## Cu4SiSnO8 (P2/m): finding the biaxial strain in the (001) plane that gives the wanted density

We want the biaxial strain in the (001) plane that brings the density of Cu4SiSnO8 (P2/m) to 6.08 g/cm³, give or take 0.02 g/cm³. Calculations with PBE, run in VASP 6.6.1, are used to find it. Worth bearing in mind that runs are limited to -3, -1.5, 0, +1.5 and +3 %.

At 0 % the calculation returns 5.87 g/cm³. Because stretching a crystal usually lowers its density, and the current value is too low, −3 % is the setting to try next. It gives 6.08 g/cm³. That is within the tolerance of the target, so the search stops here after two runs.